Target: a minimum direct gap of 4.046 eV, within 0.100 eV. The candidates are 16 crystals of space group P3m1. Their minimum direct gap is calculated one by one with WC in GPAW.

For each candidate, the formation energy is known from previous calculations. The table collects these values.

| candidate | formation energy (eV/atom) |
|---|---|
| Pb3TeSeS | −0.4728 |
| LiSbS2 | −0.6034 |
| LuScO3 | −3.5222 |
| MgZnCdSe3 | −0.8023 |
| ZnCdSeS | −0.6581 |
| InSiCN | −0.0896 |
| AgGaS2 | −0.4224 |
| ScAgS2 | −1.2606 |
| MgZnCdTe3 | −0.5200 |
| Ga3As2P | −0.3255 |
| SiSn | 0.1176 |
| CdZnS2 | −0.7010 |
| Al3AsP2 | −0.5495 |
| YScO3 | −3.5690 |
| ZnCdSe2 | −0.5921 |
| Be3CdS4 | −0.9022 |

The candidates are crystals of space group P3m1. For such crystals of space group P3m1, earlier results link a higher formation energy with a smaller minimum direct gap in most cases. The choice relies on this link. The search starts with ZnCdSe2. The result is 0.623 eV. This lies below the target. The search moves to a lower formation energy. The candidate is YScO3 (−3.5690 eV/atom), and it gives 4.056 eV. This crystal is the one sought. The search ends.